**Finding a crystal with a chosen bulk modulus among crystals that contain niobium**

Among 10 crystals that contain niobium, one with a bulk modulus of 163.01 GPa is wanted. Results within 5.00 GPa count as a match. The bulk modulus comes from PET-OMAD-S calculations in UPET 0.3.1, done for one candidate after another.

The next table shows one value per candidate. It is the formation energy, taken from earlier calculations.

```
candidate	structure	formation energy (eV/atom)
TaNbN	P3m1	-0.9675
TaNb	P4/nmm	0.0003
NbMo3	Fm-3m	-0.0783
Ti2NbMoN2	Imm2	-1.1034
Nb3Sb	Pm-3n	-0.3282
NbWMo2	Pm	-0.0629
Nb6CN5	C2/m	-1.1310
Ta2NbW3	Cmmm	-0.0388
TaNb3C4	P-6m2	-0.4319
TaNbW2C2N2	Pm	-0.7521
```

The choice of candidate follows earlier results. For crystals that contain niobium, the bulk modulus mostly falls as the formation energy rises.

1. The search begins with NbWMo2. Its bulk modulus is 241.48 GPa.
2. The value lies above the target. A crystal with a higher formation energy is therefore next. This is TaNb, at 0.0003 eV/atom. The result is 160.88 GPa.

TaNb gives 160.88 GPa, which is close enough to 163.01 GPa. The whole search used two runs.